Search over share of Ni replaced by Pd for a prescribed formation energy of Co2Ni3Si10 (Immm)

To identify the share of Ni replaced by Pd giving a formation energy of -0.3235 eV/atom (tolerance 0.0070 eV/atom) for Co2Ni3Si10 (Immm), we performed PET-OMat-S calculations in UPET 0.3.1 at several settings. Runs are available at 0, 33.3, 66.7 and 100 % and at no other settings.

At 66.7 %, the calculated value is -0.3424 eV/atom.
Since the first value is below the target and its dependence on the setting is not yet known, a second run at 0 % was made. The result is -0.4162 eV/atom.
The previous step increased the deviation from the target. The next setting, 100 %, lies on the opposite side and gives -0.3065 eV/atom.
Neither 66.7 % nor 100 %, which are neighbours among the available settings, gives a result within the tolerance, although the target of -0.3235 eV/atom lies between the two. The closer is 100 %, at -0.3065 eV/atom. A straight-line estimate between the two results places the target at approximately 84 %.

The table below lists all the calculations described above in the order in which they were carried out.

```
share replaced (%)  formation energy (eV/atom)
66.7                                   -0.3424
0                                      -0.4162
100                                    -0.3065
```